A search over the thickness of a film with (001) faces for a target band gap of InI (Cmcm)

Calculations with r2SCAN in GPAW are used to find a thickness of a film with (001) faces for InI (Cmcm). At that setting, the band gap should equal 2.19 eV within 0.01 eV. Calculations are available only at the following settings: 4.7, 7, 9.3 and 11.7 Å.

We begin at 11.7 Å. The result is 2.05 eV. The value from the first run is too low. That run used the outermost setting, so nothing lies further in that direction. We therefore turn to 7 Å, and obtain 2.19 eV. This lies within the tolerance of the target, so the search ends.